At which biaxial strain in the (001) plane does the in-plane stress of Al2Se2BrCl (Pmm2) reach 1.34 GPa, within 0.30 GPa? Calculations with PBE+D3(BJ) in VASP answer this question. Calculations can only be run at -2.4, -1.2, +1.2 and +2.4 %.

With the first setting, -1.2 %, the value is -1.60 GPa. So far the value is too low. Since more stretching needs more tensile stress, the next setting lies on the side that corrects this, and +2.4 % gives 2.88 GPa. From a linear estimate through the last two runs, the target lies at about +1.2 %. The closest setting, +1.2 %, gives 1.50 GPa. With this, the search is complete after three runs.

All runs described above are listed below in the order in which they were made.

| strain (%) | in-plane stress (GPa) |
|---|---|
| -1.2 | -1.60 |
| 2.4 | 2.88 |
| 1.2 | 1.50 |